### Searching crystals of space group P6_3/mmc for a target band gap

We seek a crystal among 11 crystals of space group P6_3/mmc with a band gap of 2.336 eV, within 0.200 eV. The band gap is computed for one candidate at a time. The calculations use HSEsol in VASP. All structures had been relaxed with PBEsol before this step.

The following table shows the mean atomic mass for each candidate. These values are known in advance.

```
candidate   mean atomic mass (u)
GaCuO2                     41.32
SrCuN                      55.06
YAgO2                      57.19
GeO2                       34.88
Na3Bi                      69.49
NbP                        61.94
Ba3CaNb2O9                 52.12
Na3As                      35.97
Na3P                       24.99
Na3Sb                      47.68
CsHfBr3                   110.22
```

We limit the rule to crystals of space group P6_3/mmc. For these, earlier results show that a higher mean atomic mass mostly means a smaller band gap. The next candidate is chosen accordingly.

First candidate: NbP, with a band gap of 0.000 eV. Too low. The next candidate needs a lower mean atomic mass. We take GeO2, at 34.88 u. The result is 4.887 eV. The linear estimate from the last two results is a mean atomic mass of about 49.01 u. The closest remaining candidate is Na3Sb, with 47.68 u. Its result is 1.039 eV. The last two results define a straight line. It reaches the target at a mean atomic mass of roughly 43.37 u. The nearest candidate left is GaCuO2, at 41.32 u, which gives 2.452 eV. This matches the target of 2.336 eV. The crystal sought is found after four runs.